Finding a target elastic constant C33 among crystals that contain strontium

The question is which of 11 crystals that contain strontium has an elastic constant C33 of 123 GPa, within 9 GPa. We calculate the elastic constant C33 one candidate at a time with MACE-MPA-0 in MACE.

The formation energy for each candidate is already known from earlier calculations:

```json
[
  {"candidate": "SrTi2SnO6", "structure": "P4/mmm", "formation energy (eV/atom)": -2.82},
  {"candidate": "KSr2AsCl2", "structure": "P-6m2", "formation energy (eV/atom)": -1.75},
  {"candidate": "Ba2SrHf3O9", "structure": "P-3m1", "formation energy (eV/atom)": -3.52},
  {"candidate": "SrTiAl2O6", "structure": "P4/mmm", "formation energy (eV/atom)": -2.75},
  {"candidate": "BaSrHfTiO6", "structure": "P4_2/mmc", "formation energy (eV/atom)": -3.38},
  {"candidate": "SrTiO3", "structure": "R3m", "formation energy (eV/atom)": -3.30},
  {"candidate": "SrLi3AuSb2", "structure": "R3m", "formation energy (eV/atom)": -0.72},
  {"candidate": "SrCaPt3O8", "structure": "R3m", "formation energy (eV/atom)": -1.51},
  {"candidate": "SrGe2", "structure": "I4/mmm", "formation energy (eV/atom)": -0.20},
  {"candidate": "SrNb2SnO6", "structure": "P4/mmm", "formation energy (eV/atom)": -2.46},
  {"candidate": "Sr4As2O", "structure": "I4/mmm", "formation energy (eV/atom)": -1.65}
]
```

For crystals that contain strontium, earlier results point to a trend: as the formation energy goes up, the elastic constant C33 mostly goes down. So a higher formation energy suggests a lower elastic constant C33, and we pick accordingly.

We start with SrTi2SnO6. Its elastic constant C33 is 318 GPa.

That is too high, so we move to a crystal with a higher formation energy: SrLi3AuSb2, at -0.72 eV/atom. It gives 89 GPa.

Since the value is too low, we try SrCaPt3O8, which has a lower formation energy of -1.51 eV/atom. Result: 132 GPa.

So this is the one, and the search ends here.